## Adjusting the pressure until Ba2CdTeS6 (I4/m) has the wanted mean nearest-neighbour distance

I search for the pressure that gives Ba2CdTeS6 (I4/m) a mean nearest-neighbour distance of 2.6487 Å, within 0.0009 Å. The runs use PBEsol in VASP 6.6.1. Keep in mind that the setup allows 0, 1.5, 3 and 4.5 GPa and nothing else.

Starting at 0 GPa, I get a value of 2.6513 Å.

The value so far is too high. Since pressure usually brings the atoms closer together, I move to 1.5 GPa, which gives 2.6503 Å.

Drawing a straight line through the last two results, I expect the target near 3.9 GPa. I run the nearest available setting, 4.5 GPa, and get 2.6391 Å.

The results at 1.5 GPa and 4.5 GPa lie on either side of the target, so 3 GPa is next. It gives 2.6457 Å.

Although 2.6487 Å falls between the results for the neighbouring settings 1.5 GPa and 3 GPa, neither of them comes within the tolerance, so the search ends without a match. Of the two, 1.5 GPa comes closest with 2.6503 Å, and interpolating linearly between them puts the target near 2.0 GPa.

For reference, this table collects every run from the text above, in the order in which I ran them.

```
pressure (GPa)	mean nearest-neighbour distance (Å)
0	2.6513
1.5	2.6503
4.5	2.6391
3	2.6457
```